The question is which of 8 crystals of space group P-6m2 has a minimum direct gap of 5.3 eV, within 0.1 eV. I calculated the minimum direct gap for one candidate at a time, with GLLB-SC in GPAW. I took structures that had already been relaxed with PBE+D3(BJ).

Below is the mean atomic mass of each candidate, known before the search.

```
candidate  mean atomic mass (u)
WSeS                       98.3
InTe                      121.2
WMoS4                      68.0
In2SeS                     85.2
WMoSe4                     99.3
AlBN2                      16.5
W2Se3S                    106.1
WMoTe4                    131.7
```

For crystals of space group P-6m2, earlier results link the two properties in opposite directions. Those with a higher mean atomic mass mostly have a smaller minimum direct gap. I picked candidates on that basis. WMoTe4 came first. Its minimum direct gap is 1.3 eV. Too low, so I picked AlBN2, whose mean atomic mass is lower at 16.5 u. Its result is 5.3 eV. So this is the crystal that meets 5.3 eV.